To find which of 13 crystals that contain magnesium reaches a volume per atom of 26.376 Å³ (within 0.600 Å³), candidates were run one by one with MACE-MPA-0 in MACE 0.3.16. Already available for all candidates is the mean atomic mass, shown below.

```
candidate        structure  mean atomic mass (u)
ErMg             CsCl type                    96
MgIrPb2O6            Fm-3m                    73
BaMgSO                Cmcm                    52
MgScNO              P4/mmm                    25
MgHfAl2O6             Pmma                    35
MgZn3Se2S2            Cmm2                    55
MgRu2          cubic Laves                    75
MgZn2Cd2Te5            R3m                   102
MgAl4CdS8            F-43m                    36
Mg8Cd2TeSeS8            Pm                    44
MgAlAu        half-Heusler                    83
MgTi2CdO6               R3                    33
MgTi2ZnO6               R3                    28
```

For crystals that contain magnesium, earlier results link a higher mean atomic mass to a larger volume per atom in most cases. The choice of candidates follows that trend.

The first candidate is MgRu2, and its volume per atom comes out as 16.046 Å³. Next, MgZn2Cd2Te5, picked for its higher mean atomic mass of 102 u because the last value was too low. It returns 33.526 Å³. Linear estimate from the last two results: a mean atomic mass of about 91 u. The closest candidate left is ErMg, at 96 u, which yields 26.657 Å³. Result within tolerance: ErMg, with 26.657 Å³. Runs made: three runs.